For LaLuY2O6 (Pm), the question was at which strain along [010] under uniaxial stress its minimum direct gap would equal 5.39 eV, to within 0.01 eV. Runs with HSE06 in VASP were made to answer it. The structures used here had previously been relaxed with r2SCAN. The calculations were restricted to the settings -3, -2, -1 and 0 %, and no other values were accessible.

The first run, at 0 %, gave 5.53 eV.

Since the first run was at the limit of the range and gave too high a value, every remaining candidate lay on one side of it. The following run used -2 % and returned 5.39 eV.

The result lay within the tolerance of the target, so the search for 5.39 eV was complete after two runs.